Here we search among crystals. There are 15 crystals that contain yttrium to choose from. We want a volume per atom of 10.16 Å³ (within 0.90 Å³). Each calculation uses VASP with PBE and covers one candidate. Below is the known mean atomic mass of each candidate.

```
candidate    structure  mean atomic mass (u)
RbY2S2          P4/mmm                  65.5
Y3As        Cu3Au type                  85.4
Tb2Y2H          I4/mmm                  99.3
Tb3YPb            P3m1                 154.6
Y2Be2Pb         P4/mmm                  80.6
Y3Cl        Cu3Au type                  75.5
YAl3N4          P4/mmm                  28.2
Y2Si3O           P-3m1                  46.3
Y4Os             Im-3m                 109.2
LaY3O6            P3m1                  50.2
YZr2       cubic Laves                  90.5
YBe             P4/nmm                  49.0
YHf2O2            R-3m                  95.6
Ca3Y3Au          Pm-3m                  83.4
Y3F2              Pmmm                  60.9
```

We can use a trend seen in crystals that contain yttrium. Those with a higher mean atomic mass mostly have a larger volume per atom.

We start with Y3F2. The result is 23.40 Å³.

Too high, so the next pick has a lower mean atomic mass. That is YAl3N4, at 28.2 u, and it comes out at 10.48 Å³.

We have found the crystal we were looking for. The search is over.